The goal is a mean nearest-neighbour distance of 2.42 Å, within 0.02 Å, among 12 crystals of space group P4/nmm. Each candidate is calculated in turn, using r2SCAN in VASP. The table below lists the mean atomic mass of each candidate, which is already known.

```
candidate	mean atomic mass (u)
BaHgAsF	108
In2AsP	84
TaRuN	99
GaIrRe6	172
BaZnAsF	74
TiWSi4	57
ZrTeO	78
SrMnSbF	71
Pb2TeS	144
LaPd2Sb2	119
BaCdAsF	86
AlCoGe	53
```

For crystals of space group P4/nmm, earlier results mostly pair a higher mean atomic mass with a larger mean nearest-neighbour distance. Candidates are picked with this in mind. For SrMnSbF, the first candidate, the result is 2.63 Å. Above target, so we choose a lower mean atomic mass. AlCoGe (53 u) gives 2.41 Å. With this result, the crystal that was looked for is found after two runs.